The goal is a band gap of 4.86 eV, within 0.20 eV, among 11 crystals that contain zinc. Each candidate is calculated in turn, using PBE0@PBE in GPAW 26.7.0. The structures had been relaxed beforehand with PBEsol. Known values of mean atomic mass for all candidates:

<table>
<tr><th>candidate</th><th>mean atomic mass (u)</th></tr>
<tr><td>MgZn2O3 (C2)</td><td>33.8</td></tr>
<tr><td>Mg2ZnO3 (P-3m1)</td><td>27.0</td></tr>
<tr><td>Zn4Te2SeS (Pm)</td><td>78.5</td></tr>
<tr><td>Ca3ZnO4 (Pm-3m)</td><td>31.2</td></tr>
<tr><td>ZnCd2Te3 (Cmc2_1)</td><td>112.2</td></tr>
<tr><td>Ta2ZnO6 (C2/m)</td><td>58.1</td></tr>
<tr><td>ZrZnO3 (R3c)</td><td>40.9</td></tr>
<tr><td>Mg3ZnSe4 (C2/m)</td><td>56.8</td></tr>
<tr><td>Zn2Cd2SeS3 (P3m1)</td><td>66.3</td></tr>
<tr><td>ZnCd7Te8 (P3m1)</td><td>117.1</td></tr>
<tr><td>Zn3P2 (P4_2/nmc)</td><td>51.6</td></tr>
</table>

Earlier results for crystals that contain zinc show that those with a higher mean atomic mass mostly have a smaller band gap. This guides the choice of candidates.

We start with Zn3P2, which gives 1.68 eV.

With the result too low, we turn to Mg2ZnO3, which has a lower mean atomic mass (27.0 u). Result: 4.75 eV.

Here the search ends, since this is the crystal that was looked for.